Setting the maximum zone-centre phonon frequency without LO shift of Ba2ZrTiO6 (Fm-3m) by adjusting the biaxial strain in the (001) plane

At which biaxial strain in the (001) plane does Ba2ZrTiO6 (Fm-3m) attain a maximum zone-centre phonon frequency without LO shift of 876 cm⁻¹ within 3 cm⁻¹? I address this question with rigid-ion Morse in LAMMPS 22 Jul 2025. Only the settings -2, -1, 0, +1 and +2 % could be computed, so the answer has to be chosen from among them.

My first run, at 0 %, gives 856 cm⁻¹.

The value so far falls short of the target. To find the right direction, I make a second run at −1 % and find 875 cm⁻¹.

This matches the target of 876 cm⁻¹ within the tolerance, so I stopped the search after two runs.